We look for a longitudinal speed of sound of 3.562 km/s, within 0.100 km/s, among 10 elemental crystals. Each candidate gets its own optB88-vdW calculation in VASP 6.6.1. Below are the candidates with their mean nearest-neighbour distance, taken from earlier calculations.

```
candidate  structure  mean nearest-neighbour distance (Å)
Zr               fcc                               3.1883
Hf               fcc                               3.1502
Te            P3_121                               2.9188
Rh               fcc                               2.7083
Ge          P4_32_12                               2.5461
Ti               hcp                               2.8572
Al               fcc                               2.8657
Ta               bcc                               2.8692
Co               fcc                               2.4797
Ti               fcc                               2.8864
```

Among elemental crystals, those with a larger mean nearest-neighbour distance mostly have a lower longitudinal speed of sound. We use this trend to choose the next candidate.

1. The search begins with Ge. The result is 4.411 km/s.
2. This is too high. The next candidate should have a larger mean nearest-neighbour distance. Rh, at 2.7083 Å, gives 6.138 km/s.
3. With Rh, the value went the wrong way. The mean nearest-neighbour distance alone does not decide the outcome. We go on. Since the result is too high, the next choice is Hf, with a larger mean nearest-neighbour distance of 3.1502 Å. The calculation gives 3.537 km/s.

This is within the tolerance. The search is complete.